### Adjusting strain along [100] under uniaxial stress to reach a target volume per atom for BaSrTi2O6 (P4/mmm)

This section determines the strain along [100] under uniaxial stress for which the volume per atom of BaSrTi2O6 (P4/mmm) is 12.008 Å³ within 0.020 Å³. All runs use PBEsol in the unnamed plane-wave code. Runs are available at -2.4, -1.2, 0, +1.2 and +2.4 % and at no intermediate or further settings.

The first run, at +2.4 %, gives 12.309 Å³. Because stretching a crystal usually gives it more volume, a value that is too high indicates which side to search. The next setting was +1.2 %, and the result was 12.228 Å³. The straight line through the two most recent results crosses the target at about −2.1 %. At −2.4 %, the nearest setting available, the result is 11.999 Å³. Since this is close enough to 12.008 Å³, the search is complete.